The ionisation energy of MgGeO3 (C2/m) as a function of thickness of a film with (001) faces

At which thickness of a film with (001) faces does the ionisation energy of MgGeO3 (C2/m) reach 6.246 eV, within 0.003 eV? Calculations with PBE in VASP are used to answer this. Calculations are available at 5.7, 11.5, 17.2 and 22.9 Å and at no other settings.

At 17.2 Å, the starting point, the result is 6.255 eV. Because one result cannot indicate the direction, and this one lies above the target, a second point at 5.7 Å is calculated. It comes out at 6.571 eV. Going in the opposite direction, to 22.9 Å, gives 6.248 eV, since the previous step had led the wrong way. With this result inside the tolerance, the search stops here, having taken three runs.